## Screening crystals that contain indium for a target Debye temperature

Among 12 crystals that contain indium, the search looks for one with a Debye temperature of 455.9 K, within 10.0 K. Each candidate is calculated separately with PET-OMat-S+D3(BJ) in UPET 0.3.1.

Already known for every candidate is the mean atomic mass, listed here:

| candidate | mean atomic mass (u) |
|---|---|
| Ga2InSb3 (C222) | 103 |
| Ga4In3P7 (R3m) | 60 |
| In8As7P (R3) | 92 |
| InAlSb2 (R3m) | 96 |
| Ga2InSb3 (P6_3mc) | 103 |
| In3BN4 (Cmc2_1) | 51 |
| ZnAlInSe4 (I-4) | 75 |
| AlGa2In2P5 (C2) | 55 |
| Al2GaInSb2As2 (Pm) | 79 |
| AlGa2In2P5 (R3m) | 55 |
| AlGa4In2N7 (Imm2) | 45 |
| AlGaInN3 (C2/m) | 42 |

The choice of candidate follows a trend from earlier results for crystals that contain indium: where the mean atomic mass is higher, the Debye temperature is mostly lower.

The search starts with Ga4In3P7, which gives 342.8 K.

To raise the result, the search moves to a lower mean atomic mass, choosing AlGa4In2N7 (45 u). Its result is 541.9 K.

Drawing a straight line through the last two results places the target near a mean atomic mass of 51 u. Next is In3BN4 (51 u), which gives 462.0 K.

This crystal meets the target of 455.9 K, found after three runs.